**On the choice of pressure that gives H9C11O (P-1) a desired band gap**

Calculations with HSE06+D3(BJ) in VASP 6.6.1 are used to determine the pressure at which H9C11O (P-1) attains a band gap of 2.919 eV, to within 0.010 eV. The crystal structures used here had been relaxed beforehand with rVV10. The calculations, however, can be carried out only at the settings 0, 1, 2, 3 and 4 GPa, and the answer must therefore be sought among these values.

At 0 GPa, the starting point, the result is 3.062 eV.

The search began at an end of the available settings, where the result proved too high. With every remaining option on the opposite side, the natural next step was 2 GPa, and it produced 2.988 eV.

Taking the last two results as lying on a straight line gives an estimate of about 3.9 GPa for the target. The closest setting available is 4 GPa, where the calculation gives 2.865 eV.

A linear estimate from the last two results places the target at about 3.1 GPa, so the next run is made at 3 GPa, the closest setting available, and gives 2.923 eV.

This meets the target 2.919 eV within the tolerance, which concludes the search after four runs.